## Crystals that contain cadmium with a desired minimum direct gap

Among 9 crystals that contain cadmium, we seek one with a minimum direct gap of 0.799 eV ± 0.030 eV, computing candidates in turn with PBE+D3(BJ) using CP2K 2026.2. Structures were relaxed beforehand with r2SCAN.

Each candidate's mean atomic mass is available beforehand:

| candidate | structure | mean atomic mass (u) |
|---|---|---|
| BaCdPF | P4/nmm | 75 |
| Cd3SeS2 | P3m1 | 80 |
| Mg2ZnCd2HgTe6 | C2 | 109 |
| MgCd2HgSe4 | Cm | 96 |
| Cd3Se2S | R3 | 88 |
| Li4Cd2GeSnS8 | Pm | 44 |
| Zn2CdHg2S5 | Imm2 | 80 |
| MgCd2HgTe4 | Cm | 120 |
| MgCd2HgS4 | Cm | 72 |

Guided by earlier results, in which crystals that contain cadmium with a higher mean atomic mass mostly show a smaller minimum direct gap, the search proceeds accordingly.

The calculation begins with MgCd2HgTe4 and yields 0.594 eV. Too low. A lower mean atomic mass is needed, so Mg2ZnCd2HgTe6 (mean atomic mass 109 u) is calculated, giving 0.808 eV. This crystal is the one sought, and the search ends.